### Target density for Si3GeSnC3 (P3m1): search over pressure

At which pressure does the density of Si3GeSnC3 (P3m1) come to 4.72 g/cm³, within 0.02 g/cm³? Calculations with PBEsol in GPAW are used to answer this. Calculations are available only at the following settings: 0, 3, 6, 9 and 12 GPa.

The first run, at 0 GPa, gives 4.62 g/cm³.

It is known that pressure raises the density. As the value was too low, the search moved to 3 GPa, and the result was 4.72 g/cm³. This meets the target within the tolerance. In total, two runs were needed.